We look among 11 crystals that contain sulfur for one whose mean nearest-neighbour distance is 2.6384 Å, to within 0.0300 Å. Each candidate is calculated separately with r2SCAN in VASP 6.6.1. The mean atomic mass of every candidate is already known:

```json
[
  {"candidate": "BeAl2P2S", "structure": "P-6m2", "mean atomic mass (u)": 26.16},
  {"candidate": "K2Sc2TeSO2", "structure": "Pmm2", "mean atomic mass (u)": 44.97},
  {"candidate": "ZnCd3TeSe2S", "structure": "Pm", "mean atomic mass (u)": 90.03},
  {"candidate": "Pb8Se5S3", "structure": "C2/m", "mean atomic mass (u)": 134.29},
  {"candidate": "Cd5Se4S", "structure": "R3m", "mean atomic mass (u)": 91.00},
  {"candidate": "InAgS2", "structure": "R-3m", "mean atomic mass (u)": 71.70},
  {"candidate": "VCu3S4", "structure": "P-43m", "mean atomic mass (u)": 46.23},
  {"candidate": "Y2Tl2S3O", "structure": "Pm", "mean atomic mass (u)": 87.34},
  {"candidate": "Cu2HgGeS4", "structure": "Ama2", "mean atomic mass (u)": 66.07},
  {"candidate": "ScTaS2", "structure": "P-6m2", "mean atomic mass (u)": 72.51},
  {"candidate": "La2SeS", "structure": "P4/mmm", "mean atomic mass (u)": 97.21}
]
```

Earlier results on crystals that contain sulfur link the two properties. Where the mean atomic mass is higher, the mean nearest-neighbour distance is mostly larger as well, and this guides which candidate to try.

Starting with ScTaS2, we get a mean nearest-neighbour distance of 2.5033 Å.

The result is below the target, so we move to a higher mean atomic mass. Y2Tl2S3O has 87.34 u and gives 2.6219 Å.

That fits, so the search stops with this crystal after two runs.